Tuning the mean nearest-neighbour distance of BaSrNb2O6 (P4/mmm) by biaxial strain in the (001) plane

The target was a mean nearest-neighbour distance of 2.1926 Å for BaSrNb2O6 (P4/mmm), with a tolerance of 0.0010 Å, and the setting to find was the biaxial strain in the (001) plane. All runs used MACE-MPA-0 in MACE. Runs were possible at -2.25, -1.5, -0.75 and 0 % and at no other settings.

The first run, at 0 %, gave 2.2175 Å. With the result too high, I used the fact that stretching a crystal usually moves its atoms apart to pick the side of the next step. -1.5 % gave 2.2027 Å. A linear estimate from the previous two points gave about -2.52 %. I ran the nearest available setting, -2.25 %, which gave 2.1926 Å. That was within the tolerance of the target, so the search stopped there.

Below is the full list of runs, in the same order as they were made.

| strain (%) | mean nearest-neighbour distance (Å) |
|---|---|
| 0 | 2.2175 |
| -1.5 | 2.2027 |
| -2.25 | 2.1926 |